**Finding the strain along [11-20] under uniaxial stress at which BN (P6_3/mmc) reaches a target minimum direct gap**

Using LDA in GPAW, we search for the strain along [11-20] under uniaxial stress at which the minimum direct gap of BN (P6_3/mmc) equals 3.423 eV to within 0.006 eV. The geometries entering these calculations come from a prior relaxation with rev-vdW-DF2. The only settings at which we can run the calculation are -2, -1, 0, +1 and +2 %.

At +1 %, the first calculation gives a value of 3.387 eV.

Since the result is too low and one point does not reveal the direction, we try 0 % next and obtain 3.421 eV.

That falls within the tolerance, so no further runs are needed, and the search is complete after two runs.